For SrTiO3 (cubic perovskite), what biaxial strain in the (110) plane gives a density of 5.236 g/cm³ within 0.010 g/cm³? Calculations with PBE, done in VASP, will tell us. Keep in mind that the search is limited to the settings -3.6, -2.4, -1.2 and 0 %, because runs can only be carried out at these.

Our first calculation is at -1.2 %. The result is 5.061 g/cm³.

The result so far is too low. Since stretching a crystal usually lowers its density, the next setting should lie on the side that corrects this, so we ran -3.6 %, which gave 5.234 g/cm³.

This result meets the target within the tolerance, so we stopped the search at this point.